## Screening films with (010) faces for a target minimum direct gap

Which of 11 films with (010) faces has a minimum direct gap of 0.9 eV, within 0.1 eV? We calculate the minimum direct gap for one candidate at a time with PBE in Quantum ESPRESSO 7.5. The following table gives the known mean nearest-neighbour distance of the candidates. All values are from earlier calculations.

| candidate | crystal structure | film | mean nearest-neighbour distance (Å) |
|---|---|---|---|
| LaTaO4(010) | Cmc2_1 | 22.5 Å | 2.04 |
| TiGeO4(010) | Cmmm | 6.5 Å | 1.86 |
| CuAsS(010) | Pnma | 5.7 Å | 2.22 |
| Sc2TiSiO7(010) | Cm | 8.8 Å | 1.78 |
| SiGeO4(010) | P2_1/c | 6.6 Å | 1.77 |
| LaYO3(010) | P2_1/m | 5.7 Å | 2.20 |
| RbKLa2Te4(010) | C2/m | 7.1 Å | 3.24 |
| ScAl3N4(010) | Cm | 4.8 Å | 1.86 |
| Ba2PdO3(010) | Immm | 4.1 Å | 2.20 |
| Sr2HfO4(010) | Pbam | 15.5 Å | 2.20 |
| AlInO3(010) | Cc | 12.3 Å | 1.82 |

Among films with (010) faces, a larger mean nearest-neighbour distance mostly goes with a smaller minimum direct gap. Earlier results show this, and the search uses it.

We start with ScAl3N4(010). It gives 2.0 eV. The result is above the target. Next is CuAsS(010), whose mean nearest-neighbour distance is larger, at 2.22 Å. It gives 0.9 eV. This crystal meets the target of 0.9 eV. The search ends here.